Which of the crystals of space group I4mm meets a minimum direct gap target

Of 10 crystals of space group I4mm, which reaches a minimum direct gap of 2.08 eV (tolerance 0.10 eV)? Each candidate is calculated in turn with PBE in GPAW. Known volume per atom per candidate, taken from previous calculations:

```
candidate  volume per atom (Å³)
LaYCdO4                    15.4
LuMgScO4                   11.5
TaVO5                      17.4
SrCaTi2O6                  12.3
LuYMgO4                    12.0
BaCu2PBr                   24.9
MgTi2PbO6                  13.7
LuMgAlO4                   11.2
Ti2GePbO6                  13.9
LaLuMgO4                   12.9
```

The choice of candidate relies on earlier results for crystals of space group I4mm, in which a larger volume per atom mostly came with a smaller minimum direct gap.

1. Starting with MgTi2PbO6, the minimum direct gap comes out as 2.69 eV.
2. A larger volume per atom should lower the result. Candidate LaYCdO4 (15.4 Å³) gives 2.04 eV.

That matches the target within tolerance. The search ends with this crystal.